The defect formation energy across tantalum vacancies: locating a target value

Which of 10 tantalum vacancies has a defect formation energy of 2.60 eV (tolerance 0.60 eV)? Candidates are evaluated sequentially with PBEsol in VASP. The outward shift of the neighbours of the candidates, known from previous calculations, is listed below.

```json
[
  {"candidate": "Ta2Nb3WC3N3", "crystal structure": "P31m", "defect": "Ta vacancy, cell of 35 atoms", "mean outward shift of neighbours (Å)": 0.083},
  {"candidate": "Ta3WMo3", "crystal structure": "R3m", "defect": "Ta vacancy (site 1 of 3), cell of 27 atoms", "mean outward shift of neighbours (Å)": -0.029},
  {"candidate": "TiTaAl6", "crystal structure": "P4/mmm", "defect": "Ta vacancy, cell of 31 atoms", "mean outward shift of neighbours (Å)": -0.010},
  {"candidate": "Ta2W2MoN5", "crystal structure": "P3m1", "defect": "Ta vacancy (site 1 of 2), cell of 39 atoms", "mean outward shift of neighbours (Å)": 0.054},
  {"candidate": "Hf2TaNbC4", "crystal structure": "P2/m", "defect": "Ta vacancy, cell of 31 atoms", "mean outward shift of neighbours (Å)": 0.075},
  {"candidate": "Zr3Ta3Al2C4", "crystal structure": "P-3m1", "defect": "Ta vacancy (6-fold site), cell of 35 atoms", "mean outward shift of neighbours (Å)": 0.091},
  {"candidate": "LaYTa2O8", "crystal structure": "C2", "defect": "Ta vacancy (site 1 of 2), cell of 23 atoms", "mean outward shift of neighbours (Å)": 0.276},
  {"candidate": "LuTaO4", "crystal structure": "P2/c", "defect": "Ta vacancy, cell of 23 atoms", "mean outward shift of neighbours (Å)": 0.191},
  {"candidate": "TaNbW2", "crystal structure": "Pmmm", "defect": "Ta vacancy, cell of 31 atoms", "mean outward shift of neighbours (Å)": -0.077},
  {"candidate": "TaSiC2", "crystal structure": "R3m", "defect": "Ta vacancy, cell of 27 atoms", "mean outward shift of neighbours (Å)": 0.077}
]
```

For tantalum vacancies, a higher defect formation energy is mostly found together with a larger outward shift of the neighbours, according to earlier results. Candidates are chosen accordingly. For the Ta vacancy in Ta2W2MoN5, the first candidate, the calculated defect formation energy is 0.85 eV. The value falls short of the target. The Ta vacancy in Zr3Ta3Al2C4, whose outward shift of the neighbours is larger at 0.091 Å, is calculated next. It gives 7.58 eV. From a linear fit to the last two results, the target corresponds to an outward shift of the neighbours near 0.064 Å. The Ta vacancy in Hf2TaNbC4, at 0.075 Å, is calculated next: 6.86 eV. The search concludes with a negative result. From the values obtained and the guiding rule, the outward shift of the neighbours of the sought crystal is bounded by 0.054 Å and 0.075 Å. No untried candidate falls between these bounds. The closest result, 0.85 eV, was obtained for the Ta vacancy in Ta2W2MoN5, after three runs in total.